This part concerns KNbO3 (R3m). Using PET-MAD-S 1.6 calculations in UPET 0.3.1, I search for the strain along [0001] under uniaxial stress at which its density is 4.538 g/cm³, give or take 0.005 g/cm³. My runs are restricted to -2, -1, 0, +1 and +2 %.

At -2 % I get 4.619 g/cm³. The value so far was too high. Since stretching a crystal usually lowers its density, I moved to -1 %, on the side this points to, and obtained 4.593 g/cm³. Drawing a straight line through the last two results, I estimate the target at roughly +1.1 %. I ran the closest available setting, +1 %, and got 4.537 g/cm³. That is close enough to the target of 4.538 g/cm³, and the search ends here.